Which of these 10 crystals of two elements reaches an effective hole mass of 0.624 mₑ? A miss of up to 0.030 mₑ is allowed. We compute the effective hole mass of one candidate after another, using r2SCAN in GPAW 26.7.0.

Below is the minimum direct gap for each candidate. These values come from earlier calculations.

| candidate | minimum direct gap (eV) |
|---|---|
| Cu2S (Pn-3m) | 1.7 |
| InCl (rock salt) | 1.5 |
| CuI (zinc blende) | 1.6 |
| SrCl2 (fluorite) | 6.0 |
| TlF (rock salt) | 2.3 |
| Si13Ge (Cm) | 1.0 |
| CdS (wurtzite) | 1.6 |
| CsI (CsCl type) | 4.6 |
| Li2Se (antifluorite) | 4.0 |
| Ca3P4 (Fdd2) | 1.3 |

For crystals of two elements, earlier results link minimum direct gap and effective hole mass. Where the minimum direct gap is larger, the effective hole mass is mostly larger too. That steers the search.

Start with CsI. The calculated effective hole mass is 1.011 mₑ. Too high. The next candidate should have a smaller minimum direct gap. We take Cu2S (1.7 eV), which gives 0.557 mₑ. Drawing a straight line through the last two results suggests a minimum direct gap of about 2.1 eV. Next is TlF, which comes nearest with 2.3 eV. It returns 0.494 mₑ. The result for TlF moved away from the target, against the rule of thumb. So the minimum direct gap is not all that counts. We carry on. A larger minimum direct gap should bring the value up. So we try Li2Se, at 4.0 eV. The result is 0.615 mₑ. So this crystal is the one sought. We stop here.